# Which of the crystals of space group I4/m has the maximum zone-centre phonon frequency without LO shift we are after?

We have 10 crystals of space group I4/m and want the one with a maximum zone-centre phonon frequency without LO shift of 695.2 cm⁻¹, allowing 10.0 cm⁻¹. The maximum zone-centre phonon frequency without LO shift is calculated with MACE-MPA-0 in MACE 0.3.16 for one candidate at a time.

Earlier calculations give the mean nearest-neighbour distance of each candidate, listed in the table below.

\begin{tabular}{lr}
\hline
candidate & mean nearest-neighbour distance (Å) \\
\hline
Na4RhO4 & 2.097 \\
NiRu4Si10 & 2.384 \\
Sr2TiRuO6 & 2.114 \\
Ca2TaRuO6 & 2.090 \\
Lu2ScTiO6 & 2.040 \\
La2SnPbS6 & 2.630 \\
Sc4GaN5 & 2.211 \\
La2ScAlO6 & 2.049 \\
LaTaPb2O6 & 2.176 \\
Sr2TiMoS6 & 2.539 \\
\hline
\end{tabular}

We pick candidates with one trend in mind. In earlier results for crystals of space group I4/m, a larger mean nearest-neighbour distance mostly came with a lower maximum zone-centre phonon frequency without LO shift. Starting with NiRu4Si10, we get a maximum zone-centre phonon frequency without LO shift of 393.0 cm⁻¹. The result is below the target. We therefore pick a crystal with a smaller mean nearest-neighbour distance, Lu2ScTiO6 (2.040 Å), and get 748.8 cm⁻¹. From a linear estimate based on the last two runs, the target should lie at a mean nearest-neighbour distance near 2.092 Å. The closest candidate left is Ca2TaRuO6, with 2.090 Å. Its result is 787.4 cm⁻¹. With Ca2TaRuO6, the result moved the wrong way. The rule of thumb does not always hold, so other things besides the mean nearest-neighbour distance matter. The search continues. Since we are above the target, we move to a larger mean nearest-neighbour distance and try Sc4GaN5, with a mean nearest-neighbour distance of 2.211 Å. This gives 552.2 cm⁻¹. A straight line through the last two results puts the target at a mean nearest-neighbour distance of about 2.137 Å. Of the remaining candidates, Sr2TiRuO6 (2.114 Å) comes nearest, and it gives 697.1 cm⁻¹. The result is within the tolerance, and this crystal is the one the search was after.